**Matching a desired minimum direct gap within a set of crystals of three elements**

The question here is which of 13 crystals of three elements has a minimum direct gap of 3.12 eV, to within 0.10 eV. I calculated the minimum direct gap of the candidates one after another with PBE, using CP2K. The structures used here had been relaxed with LDA in advance. The table below gives the known mean atomic mass of every candidate.

| candidate | mean atomic mass (u) |
|---|---|
| Sr3Te2O9 (R-3c) | 47 |
| LiNbO3 (R3c) | 30 |
| Si5SnC6 (P3m1) | 28 |
| LuScO3 (P3m1) | 54 |
| Zn5CdTe6 (C222) | 100 |
| GaIn5P6 (Pm) | 69 |
| AgGaS2 (I-42d) | 60 |
| TaNbO5 (Pmc2_1) | 51 |
| CuPN2 (I-42d) | 31 |
| SnSiO4 (I4_1md) | 35 |
| Al3GaO6 (R3) | 25 |
| SiGeO4 (I4_1md) | 27 |
| MgSnO3 (R-3) | 38 |

Earlier results for crystals of three elements show that those with a higher mean atomic mass mostly have a smaller minimum direct gap. I used this trend to guide the choice of candidates.

The search opened with Al3GaO6, which yielded 5.18 eV.

That is too high. Moving to a higher mean atomic mass, I calculated AgGaS2, whose mean atomic mass is 60 u, and found 0.99 eV.

Drawing a straight line through the two most recent points, I expect the target at a mean atomic mass of roughly 42 u. I therefore calculated MgSnO3, whose mean atomic mass of 38 u is the closest left, and obtained 3.11 eV.

With this result inside the tolerance, I identified this crystal as the one sought.